# Mean nearest-neighbour distance of SiSnSe2S2 (single layer) as a function of biaxial strain in its plane

The search determines the biaxial strain in its plane at which the mean nearest-neighbour distance of SiSnSe2S2 (single layer) reaches 2.483 Å to within 0.003 Å, using PBEsol calculations in GPAW. The runs are restricted to 0, +1.5, +3 and +6 %.

The first run, at 0 %, gives 2.429 Å. It is known that stretching a crystal usually moves its atoms apart. As the value obtained so far is too low, +1.5 % is chosen next and yields 2.442 Å. A linear estimate places the target at about +6.2 %. The run at the nearest setting, +6 %, yields 2.481 Å. As this lies within the tolerance, no further runs are needed. The search took three runs.

The table below gives every run in sequence.

| strain (%) | mean nearest-neighbour distance (Å) |
|---|---|
| 0 | 2.429 |
| 1.5 | 2.442 |
| 6 | 2.481 |